Which of these 9 films that contain indium reaches a surface energy of 0.513 J/m², to within 0.030 J/m²? To find out, we run PBE calculations in the unnamed code, one crystal after another. Each candidate's mean nearest-neighbour distance is known from previous calculations and is listed below.

| candidate | crystal structure | film | mean nearest-neighbour distance (Å) |
|---|---|---|---|
| LaInCu2O4(010) | C2/m | 9.1 Å | 1.93 |
| In2AsP(11-20) | R3m | 4.3 Å | 2.55 |
| InPd2Sb(100) | Pmma | 5.3 Å | 2.71 |
| Sc3GaIn2N6(100) | C2/m | 4.8 Å | 2.13 |
| AlInO3(11-20) | R3c | 7.8 Å | 1.91 |
| ScInCdO4(11-20) | R3m | 7.0 Å | 2.08 |
| In4CuAg(100) | I422 | 10.3 Å | 2.78 |
| In3AsP2(110) | P4mm | 8.5 Å | 2.59 |
| GaInSb2(11-20) | R3m | 6.8 Å | 2.73 |

In earlier results for films that contain indium, the surface energy was mostly lower where the mean nearest-neighbour distance was larger. We use that to pick the next candidate.

First up is LaInCu2O4(010). The calculation gives a surface energy of 0.562 J/m². That is too high, so we move to a crystal with a larger mean nearest-neighbour distance: Sc3GaIn2N6(100), at 2.13 Å. It gives 1.835 J/m². The result for Sc3GaIn2N6(100) moved away from the target, against the rule of thumb, so mean nearest-neighbour distance is clearly not the only thing that matters. We need to come down, so we try GaInSb2(11-20), whose mean nearest-neighbour distance of 2.73 Å is larger. The calculation gives 0.390 J/m². The last two results, joined by a straight line, point to a mean nearest-neighbour distance near 2.68 Å. Running InPd2Sb(100), whose mean nearest-neighbour distance of 2.71 Å is the nearest among those left, gives 0.509 J/m². That matches 0.513 J/m² within the tolerance, so this crystal is the one, found after four runs.